The aim is to identify, among 9 films that contain aluminium, one with an ionisation energy of 5.02 eV within 0.07 eV. The candidates are calculated one after the other with PBEsol in Quantum ESPRESSO 7.5.

From earlier calculations, the band gap is known for each of the candidates. The table below gives these values.

| candidate | crystal structure | film | band gap (eV) |
|---|---|---|---|
| Al2GaIn2As5(010) | Cm | 4.1 Å | 1.63 |
| Al2Ga3As5(100) | I-4m2 | 4.0 Å | 1.61 |
| Al2GaSb3(11-20) | – | 9 Å, Sb at the surface | 0.61 |
| Al3GaO6(11-20) | R-3 | 4.8 Å | 2.91 |
| Sc2AlGa3N6(10-10) | P31m | 14.8 Å | 2.03 |
| Al3InO6(100) | – | 12 Å, In at the surface | 3.12 |
| Al4C3(11-20) | R-3m | 5.0 Å | 0.24 |
| GaAlAs2(11-20) | R3m | 8.0 Å | 0.96 |
| Al2GaInP4(11-20) | P3m1 | 3.9 Å | 2.01 |

For films that contain aluminium, a larger band gap has mostly been found to go with a higher ionisation energy in earlier results, and the choice of the next candidate is guided accordingly.

The first candidate is Al2GaIn2As5(010), for which an ionisation energy of 5.35 eV is obtained. Since the value exceeds the target, a candidate with a smaller band gap is chosen, namely GaAlAs2(11-20) (0.96 eV). The calculation yields 5.17 eV. A linear estimate from the last two results puts the target at a band gap of about 0.40 eV. The closest remaining candidate is Al4C3(11-20) (0.24 eV), for which 4.71 eV is obtained. If the last two results are joined by a straight line, the target corresponds to a band gap of about 0.73 eV. Among the remaining crystals, Al2GaSb3(11-20), at 0.61 eV, lies nearest. It yields 4.78 eV. After four runs, the search was ended without a match. On the basis of the results obtained and the rule that guided the search, the wanted crystal would be expected to have a band gap between 0.61 eV and 0.96 eV, but none of the untried candidates falls in that interval. The closest result was obtained for GaAlAs2(11-20), with 5.17 eV.